Among 16 films that contain barium, one with a band gap of 1.8 eV (tolerance 0.1 eV) is sought. Each candidate is calculated separately, PBEsol in VASP. The candidates and their mean nearest-neighbour distances, as found in earlier calculations, are as follows.

| candidate | crystal structure | film | mean nearest-neighbour distance (Å) |
|---|---|---|---|
| BaSrBi(100) | Imm2 | 10.3 Å | 3.424 |
| Ba2BiSb2(001) | Immm | 15.0 Å | 3.298 |
| BaNi2As2(100) | I4/mmm | 12.2 Å | 2.507 |
| BaPtSb(11-20) | P-6m2 | 9.1 Å | 2.833 |
| BaSe(001) | rock salt | 9.8 Å | 3.241 |
| BaSrO2(110) | P4/mmm | 5.4 Å | 2.451 |
| BaCdAsF(100) | P4/nmm | 8.8 Å | 2.597 |
| BaCd2Sb2(10-11) | P-3m1 | 3.7 Å | 2.930 |
| BaZn2As2(101) | I4/mmm | 7.8 Å | 2.635 |
| BaWO4(110) | I4_1/amd | 5.7 Å | 1.923 |
| BaLaHfBiO6(001) | – | 9 Å, Bi at the surface | 2.160 |
| Ba2Bi2Se3O2(010) | C2/m | 4.2 Å | 2.370 |
| BaO2(110) | I4/mmm | 13.3 Å | 1.865 |
| BaAg2SnS4(010) | I222 | 10.7 Å | 2.494 |
| Ba2PbAs2(100) | Cmc2_1 | 4.5 Å | 2.958 |
| BaSrI2F2(11-20) | R-3m | 4.3 Å | 2.810 |

For films that contain barium, earlier results link mean nearest-neighbour distance and band gap: where the mean nearest-neighbour distance is larger, the band gap is mostly smaller. This sets the order of the search.

Starting with BaSrI2F2(11-20): 3.6 eV. Too high. BaSrBi(100), whose mean nearest-neighbour distance is 3.424 Å, is larger in mean nearest-neighbour distance and gives 0.0 eV. From the last two results on a straight line, the target lies at about 3.117 Å in mean nearest-neighbour distance. The run on BaSe(001) (3.241 Å) gives 1.8 eV. This crystal meets the target within the tolerance. The search stops here.